## Locating a prescribed minimum direct gap among crystals that contain oxygen

This section reports on a search among 13 crystals that contain oxygen for one with a minimum direct gap of 5.951 eV, with a tolerance of 0.200 eV. Each candidate is calculated in turn with WC in GPAW. Prior to these calculations, the crystal structures had been relaxed with PBEsol. The known values of mean atomic mass for the candidates are collected in the table below.

| candidate | mean atomic mass (u) |
|---|---|
| Sr2ZrO4 (I4/mmm) | 47 |
| HfTi2O6 (C2) | 41 |
| TiSi2O6 (C222) | 22 |
| Mg2TiGeO6 (R3) | 27 |
| SiO2 (Ima2) | 20 |
| SrTi2PbO6 (I4mm) | 49 |
| SiO2 (Pnma) | 20 |
| Si2SnCO8 (Imm2) | 26 |
| Ta3NbO10 (Amm2) | 57 |
| NaNbO3 (Cmcm) | 33 |
| NaLaZr2O6 (Imm2) | 44 |
| LiTa2CuO6 (R3) | 53 |
| YNbO4 (P2/c) | 41 |

Within crystals that contain oxygen, earlier results suggest that the minimum direct gap is mostly smaller where the mean atomic mass is higher. The candidates are chosen with this in mind.

1. The search started from Ta3NbO10, for which the calculated minimum direct gap is 2.489 eV.
2. As the value is too low, the search moved to a lower mean atomic mass, taking Mg2TiGeO6 (27 u). The outcome was 3.324 eV.
3. The last result is too low, so a crystal with a lower mean atomic mass was taken next: SiO2 (Ima2), with a mean atomic mass of 20 u. It gave 6.047 eV.

This crystal meets the requirement, and the search is accordingly closed.